This run series determines the biaxial strain in the (0001) plane at which the mean nearest-neighbour distance of Ga4InSb5 (R3m) reaches 2.6447 Å, within 0.0010 Å. Each run is a PBEsol calculation in VASP. Calculations are restricted to the settings -2, -1, 0, +1 and +2 %.

A first calculation is made at -1 %. It returns 2.6556 Å.

The value so far is too high. Since stretching a crystal usually moves its atoms apart, the next setting is taken from the side this points to. That setting is -2 %. It gives 2.6443 Å.

The result is close enough to the target. The search finishes after two runs.